The aim was to find which of 13 crystals of space group P2/m has a maximum zone-centre phonon frequency without LO shift of 935.82 cm⁻¹, within 20.00 cm⁻¹. Candidates were calculated one after another using PET-OMat-S in UPET. For each candidate, the volume per atom has been calculated previously. The values are collected below.

| candidate | volume per atom (Å³) |
|---|---|
| TiNb7N8 | 10.895 |
| ZrPdTe2S2 | 24.233 |
| Al5Ni2CuRu2 | 12.895 |
| MnCrB8 | 7.265 |
| Cd3Ni4Ge3 | 16.076 |
| TaNb4Ru5 | 16.101 |
| Sn4Te2SeS | 29.470 |
| ZrHfTi2N4 | 10.811 |
| Sc2AlGa3N6 | 10.230 |
| VCuCl2F | 19.017 |
| AlNiCu2 | 12.032 |
| CoPt2RuSi8 | 15.107 |
| Mg5Hg | 22.251 |

The search is guided by a trend seen in earlier results for crystals of space group P2/m. In these, a larger volume per atom is mostly accompanied by a lower maximum zone-centre phonon frequency without LO shift. For the first candidate, Al5Ni2CuRu2, the maximum zone-centre phonon frequency without LO shift came out as 395.97 cm⁻¹. To raise the result, the next candidate needed a smaller volume per atom. MnCrB8, with 7.265 Å³, gave 928.05 cm⁻¹. It is therefore the crystal that was looked for. The search required two runs.